We seek, among 11 crystals that contain titanium, one with a density of states near the Fermi level of 1.12 states/eV per atom (tolerance 0.03 states/eV per atom). Candidates are calculated one by one with PBE in VASP 6.6.1.

The following table lists the mean nearest-neighbour distance for each candidate, taken from earlier calculations.

\begin{tabular}{lr}
\hline
candidate & mean nearest-neighbour distance (Å) \\
\hline
Gd3TiC (Pm-3m) & 2.71 \\
TiW (Cmmm) & 2.75 \\
KTi2FeO6 (P4/mmm) & 2.08 \\
Ti3P2Se3 (P-62m) & 2.53 \\
ZrHfTiN3 (P3m1) & 2.21 \\
TiCo3 (Cu3Au type) & 2.55 \\
ZrTiN2 (C2/m) & 2.17 \\
TiAlIr (I4mm) & 2.64 \\
ZrTiInN (P-6m2) & 2.40 \\
TiTa3P4 (Pm-3m) & 2.52 \\
BaTiAl4Au4 (P4mm) & 2.69 \\
\hline
\end{tabular}

Among crystals that contain titanium, a larger mean nearest-neighbour distance has mostly gone with a higher density of states near the Fermi level in earlier results, and we use this to choose. The calculation for TiAlIr, taken first, gives 0.88 states/eV per atom. The value is too low. Moving to a larger mean nearest-neighbour distance, TiW (2.75 Å) gives 1.40 states/eV per atom. The linear estimate for the mean nearest-neighbour distance is about 2.69 Å. The nearest candidate left is BaTiAl4Au4 (2.69 Å), giving 0.59 states/eV per atom. A straight line through the last two results puts the target at a mean nearest-neighbour distance of about 2.73 Å. Of those left, Gd3TiC is nearest (2.71 Å) and gives 1.12 states/eV per atom. That is close enough to the target, so this crystal is the answer.